Adjusting the share of Ga replaced by Al to set the linear thermal expansion coefficient at 300 K of GaSb (zinc blende)

Let us ask at what share of Ga replaced by Al the linear thermal expansion coefficient at 300 K of GaSb (zinc blende) equals 5.5 ×10⁻⁶/K, allowing a tolerance of 0.2 ×10⁻⁶/K. The answer comes from calculations with PET-OMAD-S, made in UPET 0.3.1. Calculations are available only at the following settings: 0, 25, 50, 75 and 100 %.

We begin at 100 % and obtain 2.6 ×10⁻⁶/K.

The first run used a setting at one end of the available range, and its value came out too low. Only the settings on one side of it therefore remain, and the next is 50 %, which gives 5.4 ×10⁻⁶/K. With this result inside the tolerance, the search is complete. It took two runs.